At what pressure does LuYGa2O6 (I-42m) have a minimum direct gap of 3.73 eV, within 0.01 eV? Calculations with PBE in Quantum ESPRESSO answer this. The data cover the settings 0, 2.5, 5, 7.5 and 10 GPa and no others.

The search begins at 0 GPa, with a result of 3.82 eV. Too high a value at the very first setting, which lies at one end of the range, leaves settings on one side only. Of these, 2.5 GPa is tried next and gives 3.79 eV. On a straight line through the previous two results the target falls at about 7.5 GPa. Running at 7.5 GPa, the nearest setting, gives 3.75 eV. Drawing a straight line through the two latest results puts the target near 10.0 GPa. At 10 GPa, the nearest setting, the result is 3.73 eV. The run at 10 GPa gives 3.73 eV, which meets the target. In total four runs were needed.